Exercise: screening crystals of space group C222 for a target volume per atom

Exercise: search 11 crystals of space group C222 for a volume per atom of 12.77 Å³. The tolerance is 0.60 Å³. We calculate one candidate at a time with PBE in VASP. The table below gives the known mean atomic mass of every candidate.

| candidate | mean atomic mass (u) |
|---|---|
| ZrTi3Ge8 | 68.0 |
| AsSe2 | 77.6 |
| TmI4 | 135.3 |
| TiTa3Si8 | 67.9 |
| HfSi2O6 | 36.7 |
| Ga2S | 57.2 |
| Zr3TiGe8 | 75.2 |
| Ta2H | 121.0 |
| GaP | 50.3 |
| Si2N | 23.4 |
| Sn2Bi2O | 134.3 |

Earlier results give us a guide for crystals of space group C222. The mean atomic mass and the volume per atom mostly rise together in them. So a higher mean atomic mass points to a larger volume per atom.

1. First we take GaP. Its volume per atom is 18.97 Å³.
2. We are above the target. We therefore move to a lower mean atomic mass. The candidate HfSi2O6 has 36.7 u and gives 17.20 Å³.
3. That value is too high. A lower mean atomic mass should help, so we try Si2N (23.4 u). The result is 12.80 Å³.

The value matches the target within the tolerance. This crystal is the one sought, found after three runs.